### Adjustment of the pressure for a chosen lattice parameter c of BP (wurtzite)

I searched for the pressure at which the calculated lattice parameter c of BP (wurtzite) equals 5.2032 Å within 0.0040 Å. All runs used PBEsol in the unnamed plane-wave code. Only a fixed set of settings could be run, namely 0, 2.5, 5, 7.5 and 10 GPa.

The first run, at 0 GPa, gave 5.2744 Å. It is known that pressure usually shortens the lattice parameters. Because the current value was too high, this pointed to 2.5 GPa as the next setting, and the run there gave 5.2500 Å. The last two runs, joined by a straight line, point to about 7.3 GPa. I therefore calculated at 7.5 GPa and obtained 5.2051 Å. The result meets the target of 5.2032 Å within the tolerance, which ended the search after three runs.